## Finding the pressure that gives K2CuBiBr6 (Fm-3m) the wanted lattice parameter a

We looked for the pressure at which the lattice parameter a of K2CuBiBr6 (Fm-3m) comes to 10.920 Å, give or take 0.020 Å. All runs were done with PET-MAD-S 1.6 in UPET. Keep in mind that results exist only at 0, 1, 2 and 4 GPa.

The first run, at 4 GPa, gives 10.536 Å. So far the result is too low. We know that pressure usually shortens the lattice parameters, so the search moves to 2 GPa. That run gives 10.703 Å. A straight line through the last two runs reaches the target at about -0.6 GPa. The nearest available setting is 0 GPa, which gives 10.917 Å. That result is within the tolerance, which ends the search.